The search covers 13 films that contain silicon, with a target work function of 3.553 eV and a tolerance of 0.030 eV. The work function of one candidate at a time is calculated with PBEsol in the unnamed code.

The table lists the mean nearest-neighbour distance of the candidates, as obtained in earlier calculations.

```json
[
  {"candidate": "BaPtSi3(100)", "crystal structure": "I4mm", "film": "4.4 Å", "mean nearest-neighbour distance (Å)": 2.6001},
  {"candidate": "Al2Ni9Si16(311)", "crystal structure": "–", "film": "15 Å, Al at the surface", "mean nearest-neighbour distance (Å)": 2.2855},
  {"candidate": "Al13Co6Ni3Ir6Si2(110)", "crystal structure": "–", "film": "8 Å, Si at the surface", "mean nearest-neighbour distance (Å)": 2.3828},
  {"candidate": "Ni9Si16Sn2(311)", "crystal structure": "–", "film": "15 Å, Sn at the surface", "mean nearest-neighbour distance (Å)": 2.2935},
  {"candidate": "Ni9Si16Ge2(311)", "crystal structure": "–", "film": "15 Å, Ge at the surface", "mean nearest-neighbour distance (Å)": 2.2906},
  {"candidate": "Si2Ge3C(11-20)", "crystal structure": "P3m1", "film": "7.4 Å", "mean nearest-neighbour distance (Å)": 2.1662},
  {"candidate": "TiSi(110)", "crystal structure": "Pnma", "film": "6.3 Å", "mean nearest-neighbour distance (Å)": 2.4206},
  {"candidate": "AlPt5Si4(110)", "crystal structure": "–", "film": "8 Å, Al at the surface", "mean nearest-neighbour distance (Å)": 2.3607},
  {"candidate": "PtSi(110)", "crystal structure": "Pnma", "film": "7.6 Å", "mean nearest-neighbour distance (Å)": 2.3577},
  {"candidate": "Pt5Si4Ge(110)", "crystal structure": "–", "film": "8 Å, Ge at the surface", "mean nearest-neighbour distance (Å)": 2.3620},
  {"candidate": "ThOsSi3(100)", "crystal structure": "I4mm", "film": "6.3 Å", "mean nearest-neighbour distance (Å)": 2.4948},
  {"candidate": "WMoSi2Ge2(010)", "crystal structure": "Amm2", "film": "6.9 Å", "mean nearest-neighbour distance (Å)": 2.5438},
  {"candidate": "Ti5Al12Co5Si8(010)", "crystal structure": "–", "film": "10 Å, Si at the surface", "mean nearest-neighbour distance (Å)": 2.4608}
]
```

Earlier results for films that contain silicon show that a larger mean nearest-neighbour distance mostly comes with a smaller work function. This trend guides the choice of candidates.

The calculation for Si2Ge3C(11-20), chosen first, gives a work function of 4.638 eV. The value lies above the target, so WMoSi2Ge2(010), whose mean nearest-neighbour distance is larger at 2.5438 Å, is calculated next. It gives 4.405 eV. This is above the target, so the next candidate has a larger mean nearest-neighbour distance: BaPtSi3(100), with a mean nearest-neighbour distance of 2.6001 Å. It gives 3.546 eV. At 3.546 eV, the result for BaPtSi3(100) meets the target. In total, three runs were made.